### Adjusting the minimum direct gap of CaF2 (fluorite) by varying the strain along [110] under uniaxial stress

The aim of this experiment is to find the strain along [110] under uniaxial stress at which CaF2 (fluorite) has a minimum direct gap of 7.204 eV, with a tolerance of 0.005 eV. The runs use LDA in Elk. Before these calculations, the crystal structures had been relaxed with r2SCAN. We can perform runs at -2, -1, 0, +1 and +2 %, but at no other settings.

At 0 %, the starting point, the calculation gives 7.248 eV. Since the result is too high and the direction of change is not yet known, a second setting, -1 %, is tested. It gives 7.251 eV. This went the wrong way. A run on the opposite side, at +1 %, gives 7.204 eV. The deviation from the target is now within the tolerance. The search therefore ends after three runs.